**Finding the biaxial strain in the (0001) plane that gives FePd (R-3m) a desired volume per atom**

Calculations with PBEsol in VASP are used to determine the biaxial strain in the (0001) plane at which FePd (R-3m) reaches a volume per atom of 12.897 Å³, allowing a deviation of 0.030 Å³. Calculations are available only at -3, -2, -1 and 0 %, so the answer can be given only in terms of these settings.

A first calculation at 0 % gives a value of 13.254 Å³. It is established that stretching a crystal usually gives it more volume. As the value found up to this point is too high, the search continued at −1 %, where the calculation gave 13.081 Å³. A linear estimate from the two latest runs gives about −2.1 % for the target, and the nearest available setting, −2 %, produces 12.905 Å³. The result is thus within the tolerance, which concludes the search after three runs.

For reference, the table that follows lists every run discussed so far, arranged in the sequence in which it was performed.

```
strain (%),volume per atom (Å³)
0,13.254
-1,13.081
-2,12.905
```